## On the strain along [11-20] under uniaxial stress at which Li2F (CdI2 type) attains a set volume per atom

Target: a volume per atom of 11.456 Å³ for Li2F (CdI2 type), within 0.010 Å³, reached by adjusting the strain along [11-20] under uniaxial stress. Each run is a PET-OMAD-S calculation in UPET 0.3.1. Runs can be performed at the following settings only: -1.6, -0.8, 0, +0.8 and +1.6 %.

At -0.8 %, the first result is 11.519 Å³.

So far the result is too high. It is known that stretching a crystal usually gives it more volume. The next setting was therefore -1.6 %, which gave 11.459 Å³. The target is reached within the tolerance, and the search is stopped.